# A search of crystals of three elements for a specified effective electron mass

Among 10 crystals of three elements, one is sought whose effective electron mass equals 0.371 mₑ within 0.030 mₑ. The candidates are calculated one after the other with r2SCAN in VASP. The geometries used here come from a relaxation carried out beforehand with PBE.

For each candidate, the minimum direct gap has already been calculated. The values are as follows.

```
candidate        minimum direct gap (eV)
K5LiF6 (P-3m1)                       6.6
AlBN2 (P-4m2)                        3.6
K5NaS3 (P-62m)                       1.9
Zn3CdO4 (Amm2)                       0.6
HfPbO3 (Pbam)                        3.2
HfTi2O6 (C222)                       4.2
Sc2PbS4 (Pnma)                       2.1
MgSbF5 (P2_1/c)                      4.6
LaLuO3 (I4/mcm)                      3.5
MgCd4O5 (R3m)                        0.3
```

Since earlier results for crystals of three elements show that a larger minimum direct gap mostly accompanies a larger effective electron mass, this relation serves as a guide in choosing among the candidates. The search begins with MgCd4O5. Its effective electron mass is calculated to be 0.104 mₑ. The result lies below the target. The next choice is therefore K5NaS3, whose minimum direct gap of 1.9 eV is larger. Its result is 0.349 mₑ. This lies within the tolerance, and the crystal is accordingly the one sought.